At what pressure does the lattice parameter a of BaSrHf2O6 (P4/mmm) come to 4.1589 Å, within a tolerance of 0.0040 Å? This is settled by calculations at the PBE level in Quantum ESPRESSO. Calculations are, however, available only at 0, 2.5, 5, 7.5 and 10 GPa, so the answer must be drawn from these settings alone.

At 7.5 GPa, the calculation yields 4.1197 Å.

It is known that pressure usually shortens the lattice parameters. As the result obtained so far is too low, the search moves accordingly to 5 GPa, where the value is 4.1383 Å.

Drawing a straight line through the two most recent results, one expects the target at roughly 2.2 GPa. At 2.5 GPa, the nearest available setting, the value is 4.1582 Å.

The target of 4.1589 Å is reached at 2.5 GPa, with a value of 4.1582 Å, after three runs.